# NbMoSeS3 (P3m1): adjusting pressure to reach a required lattice parameter a

We seek the pressure for which the calculated lattice parameter a of NbMoSeS3 (P3m1) equals 3.2923 Å within 0.0010 Å. All runs use rev-vdW-DF2 in CP2K. For this question, the available settings are 0, 0.5, 1, 1.5 and 2 GPa only.

We begin at 0.5 GPa, which yields 3.2869 Å. Result so far: too low. Physical basis for the next step: pressure usually shortens the lattice parameters. Next setting: 0 GPa, giving 3.2924 Å. The target is reached within the tolerance after two runs, and the search ends here.